This section looks at the strain normal to the plane of Al2Cu (antifluorite). We look for the biaxial strain in the (001) plane where it equals 2.813 %, within 0.200 %. All runs use PBEsol in VASP. Only the following settings are possible for the runs: -3, -1.5, +1.5 and +3 %.

We begin with a run at +3 %. It gives −2.076 %. The value so far is too low. We know that a crystal that is stretched in a plane usually gets thinner across it. So the next run used −1.5 %. It gave 1.345 %.

Fitting a straight line to the last two runs, we expect the target at about −3.4 %. We run at −3 %, as close as we can get. The result is 2.743 %. So the target of 2.813 % is met within the tolerance. It took three runs.

All the runs described above are listed here in order.

| strain (%) | normal strain (%) |
|---|---|
| 3 | −2.076 |
| −1.5 | 1.345 |
| −3 | 2.743 |